To find the biaxial strain in the (001) plane that brings the mean nearest-neighbour distance of K4AlCuF8 (C2/m) to 2.138 Å (within 0.001 Å), I ran a series of PET-OMat-S calculations with UPET. You can't pick an arbitrary value here. Runs are possible only at -3, -2, -1 and 0 %.

At -2 % the result is 2.128 Å. At this point the result is too low. The physics helps here: stretching a crystal usually moves its atoms apart. So 0 % is the sensible next step, and it returns 2.148 Å. Drawing a straight line through the last two points puts the target near -1.0 %. The closest setting I can use is -1 %, and it gives 2.138 Å. That meets the target within the tolerance, and the search ends here.